Tuning the volume per atom of ZnSe (zinc blende) by biaxial strain in the (001) plane

The question here is which biaxial strain in the (001) plane gives ZnSe (zinc blende) a volume per atom of 23.42 Å³, within 0.04 Å³. We calculate the volume per atom with PBE, using VASP 6.6.1. The calculations are possible at -2, -1, 0, +1 and +2 % and at no other setting.

We start at 0 % and obtain 23.60 Å³. So far the result is too high. We know that stretching a crystal usually gives it more volume. This points to −2 %, which yields 23.18 Å³. A straight line through the last two runs reaches the target at about −0.9 %. The nearest available setting is −1 %, which gives 23.39 Å³. This lies within the tolerance of the target, so the search ends after three runs.